This search covers 13 films with (11-20) faces, and the aim is an ionisation energy of 10.02 eV within 0.09 eV. Candidates are calculated one by one with LDA in CP2K 2026.2. Structures used here come from an earlier relaxation with r2SCAN.

The table below lists the band gap for each candidate, taken from earlier calculations.

```
candidate          crystal structure   film  band gap (eV)
ZnS(11-20)                       R3m  7.6 Å            2.5
CdHClO(11-20)                 P6_3mc  7.3 Å            2.8
La2ZnNiO6(11-20)                 R-3  8.2 Å            0.4
Mg3Se2S(11-20)                  P3m1  6.2 Å            2.5
CdHg2Te2Se(11-20)               P3m1  9.2 Å            0.9
GaAgO2(11-20)                   R-3m  4.5 Å            0.8
CaZrNi2Sb2(11-20)                R3m  4.3 Å            0.4
GaInF6(11-20)                    R-3  7.8 Å            3.2
Ga5Sb2As2P(11-20)                R3m  6.2 Å            0.2
Zn2Cd2HgS5(11-20)                R3m  6.0 Å            1.8
MgZn2Te3(11-20)                 P3m1  4.4 Å            2.6
Cd3SeS2(11-20)                 P-3m1  3.9 Å            0.9
Cd2SeS(11-20)                   P3m1  6.3 Å            1.8
```

Earlier results for films with (11-20) faces show that those with a larger band gap mostly have a higher ionisation energy, and this guides the choice.

The first candidate is CdHg2Te2Se(11-20), with an ionisation energy of 5.30 eV. With the result too low, GaInF6(11-20) is chosen for its larger band gap of 3.2 eV. It yields 10.01 eV. That value lies close enough to 10.02 eV, and this crystal ends the search after two runs.